Finding a crystal with a chosen work function among films with (0001) faces

We search 12 films with (0001) faces for a work function of 4.359 eV. The tolerance is 0.080 eV. Candidates are calculated one at a time with r2SCAN in VASP 6.6.1.

Previous calculations already give one property for each candidate. That property is the mean nearest-neighbour distance. The table shows it.

\begin{tabular}{lrrr}
\hline
candidate & crystal structure & film & mean nearest-neighbour distance (Å) \\
\hline
Li(0001) & R-3m & 14.9 Å & 3.031 \\
Zr3C2(0001) & R-3c & 8.0 Å & 2.257 \\
WSi2(0001) & P6\_222 & 4.4 Å & 2.528 \\
Ni3Sn(0001) & P6\_3/mmc & 8.4 Å & 2.518 \\
LiSc(0001) & – & 10 Å, Sc at the surface & 3.053 \\
In3Ag2(0001) & P-3m1 & 17.5 Å & 2.853 \\
Ni3S2(0001) & R32 & 4.7 Å & 2.175 \\
WMo2(0001) & CdI2 type & 10.9 Å & 2.600 \\
Ir3W(0001) & P6\_3/mmc & 4.4 Å & 2.562 \\
La(0001) & hcp & 14.9 Å & 3.685 \\
TiNi3(0001) & P6\_3/mmc & 14.4 Å & 2.464 \\
NbMo3(0001) & R-3m & 4.6 Å & 2.481 \\
\hline
\end{tabular}

Among films with (0001) faces, a larger mean nearest-neighbour distance mostly goes with a smaller work function. Earlier results show this. It guides which candidate to try next.

Starting with Ir3W(0001), we obtain 5.263 eV. Above the target, so we move to a larger mean nearest-neighbour distance. LiSc(0001) (3.053 Å) yields 3.886 eV. The linear estimate from the last two results is a mean nearest-neighbour distance of about 2.884 Å. Among the remaining candidates, In3Ag2(0001) is nearest, with 2.853 Å. The result is 4.366 eV. The target was 4.359 eV. This crystal meets it, so the search stops here.